Controlling the electron affinity of WMoS4 (single layer) with the strain along the line at right angles to a shortest lattice vector under uniaxial stress

Using GPAW with HSE06@PBE, we search for the strain along the line at right angles to a shortest lattice vector under uniaxial stress at which the electron affinity of WMoS4 (single layer) equals 4.02 eV to within 0.02 eV. All structures had first been relaxed with PBEsol, and the calculations were then done on those structures. We are restricted here to a fixed set of settings, namely 0, +1.5, +3 and +6 %.

At 0 %, the first calculation yields 3.61 eV. Since the first run sat at an extreme setting and gave too low a value, only one direction is left to search. The next run used +3 %. It gave 3.80 eV. Fitting a straight line to the last two points, we expect the target at roughly +6.5 %. The closest available choice, +6 %, yields 4.02 eV. This value is close enough to the target, so the search is finished.